The target is a minimum optical phonon frequency of 285 cm⁻¹ for NiSi2 (fluorite), with a tolerance of 1 cm⁻¹. The shear strain between [001] and [110] is varied, and each setting is calculated with PET-OMat-S in UPET. Only the values 0, +1.8, +3.6 and +5.4 % can be sampled in the calculations.

The starting point is 0 %. It gives 293 cm⁻¹. Run one used the outermost setting, and the value came out too high. The remaining settings are all on one side. The search moved to +1.8 %. This run gave 287 cm⁻¹. The value moved toward the target but did not reach it. The next run goes further, to +3.6 %. It gives 281 cm⁻¹. None of the available settings fits. The target of 285 cm⁻¹ lies between the results of the neighbouring settings +1.8 % and +3.6 %. Neither is close enough. The best is +1.8 %, which gives 287 cm⁻¹. By a straight line, the target would be reached at about +2.4 %.